The aim was to find the pressure at which the maximum zone-centre phonon frequency without LO shift of InP (wurtzite) reached 325.44 cm⁻¹, within 0.50 cm⁻¹. This was determined by calculations with PET-MAD-S 1.6 in UPET 0.3.1. Only the settings 0, 0.5, 1 and 1.5 GPa were open to calculation.

A first calculation at 1 GPa yielded 329.01 cm⁻¹. Because the value was too high and the direction of change was not yet known, 0.5 GPa was tried next, with a result of 325.55 cm⁻¹. This lay within the tolerance, and no further settings were tried.